The aim is an elastic constant C11 of 256 GPa, within 20 GPa, among 11 crystals of three elements. Each candidate gets its own MACE-MPA-0 calculation in MACE 0.3.16.

The table below collects the mean nearest-neighbour distance of each candidate, known from previous calculations.

| candidate | structure | mean nearest-neighbour distance (Å) |
|---|---|---|
| KLuTe2 | R-3m | 3.17 |
| TiAlIr | I4mm | 2.64 |
| BaSO4 | F-43m | 1.76 |
| Si7GeC8 | R3m | 1.91 |
| Ca4Te3Se | P-4m2 | 2.99 |
| Nb6As5P | P-62m | 2.58 |
| GaInSb2 | P-4m2 | 2.74 |
| HfTiS4 | P-4m2 | 2.48 |
| MnP2O6 | P-31m | 1.78 |
| Mn2PdPt | F-43m | 2.69 |
| HfNb3N4 | Pm-3m | 2.24 |

Within crystals of three elements, earlier results mostly pair a larger mean nearest-neighbour distance with a lower elastic constant C11. The selection follows this. A first calculation on KLuTe2 returns 54 GPa. The result lies below the target, so the search moves to a smaller mean nearest-neighbour distance. TiAlIr, at 2.64 Å, gives 268 GPa. After two runs, TiAlIr hits the target of 256 GPa with 268 GPa.